This search targets a density of 6.53 g/cm³, within 0.02 g/cm³, for ZrVSiGe (Pmm2). The variable is the pressure, and PBEsol calculations in GPAW 26.7.0 supply each value. We restrict the runs to 0, 2.5, 5, 7.5 and 10 GPa, and no intermediate settings are computed.

The first run, at 0 GPa, gives 6.30 g/cm³.

The current result is too low, and pressure raises the density. The next run therefore uses 2.5 GPa and yields 6.41 g/cm³.

Drawing a straight line through the two latest results puts the target near 5.2 GPa. At 5 GPa, the closest setting on offer, the result is 6.52 g/cm³.

The value now falls within the tolerance, which ends the search after three runs.